Which strain along [0001] under uniaxial stress brings the volume per atom of MgAl2GeC (P3m1) to 15.30 Å³, within 0.02 Å³, can be answered with r2SCAN calculations in VASP 6.6.1, and that is what was done here. We can run the calculation at -2.4, -1.2, 0, +1.2 and +2.4 % and at no other setting.

Starting at +2.4 %, the calculation yields 15.53 Å³.

At this point the result is too high. We know that stretching a crystal usually gives it more volume, so the search moves to 0 %, and that run gives 15.31 Å³.

That is within the tolerance of the target, so the search stops here.